Goal: find, among 10 films that contain strontium, a crystal whose surface energy is 0.313 J/m² within 0.020 J/m². Calculations use CHGNet 0.3.0 in the chgnet package, one candidate at a time. The table below collects the mean nearest-neighbour distance of each candidate, known from previous calculations.

```
candidate	crystal structure	film	mean nearest-neighbour distance (Å)
SrCu2O3(100)	Cmmm	4.0 Å	1.9809
SrPbTe2(11-20)	R-3m	4.7 Å	3.0778
SrTiO3(100)	I4/mcm	11.1 Å	2.0065
SrZn2As2(11-20)	P-3m1	8.5 Å	2.6227
Sr2PdO3(010)	Immm	7.9 Å	2.1939
Sr2MgWO6(100)	I4/m	5.5 Å	1.9616
SrSnO3(001)	Pnma	11.6 Å	2.1424
Sr2ZnWO6(010)	P2_1/c	5.6 Å	1.9562
SrCu2Sb2(100)	P4/nmm	4.5 Å	2.6860
Sr2TiSnO6(100)	I4/m	5.6 Å	2.0309
```

Within films that contain strontium, earlier results mostly pair a larger mean nearest-neighbour distance with a lower surface energy. The selection follows this.

First candidate: Sr2MgWO6(100), with a surface energy of 0.969 J/m². With the value too high, SrPbTe2(11-20) comes next for its larger mean nearest-neighbour distance of 3.0778 Å, and it gives 0.226 J/m². Since this falls short, a candidate with a smaller mean nearest-neighbour distance is chosen: SrCu2Sb2(100) (2.6860 Å), which returns 0.314 J/m². Close enough to 0.313 J/m². This crystal is the one, found after three runs.